The aim is to find the share of Ni replaced by Co at which Ni2AuSn (P4/mmm) has a density of states near the Fermi level of 0.81 states/eV per atom, within 0.02 states/eV per atom. The density of states near the Fermi level is calculated with PBE in the unnamed code. Calculations are available only at 0, 25, 50, 75 and 100 %.

The search begins at 0 %, with a result of 0.60 states/eV per atom. The first run sat at the limit of the available settings and fell short of the target. The next run, with 50 %, gives 0.80 states/eV per atom. This run is within the tolerance, and the search concludes after two runs.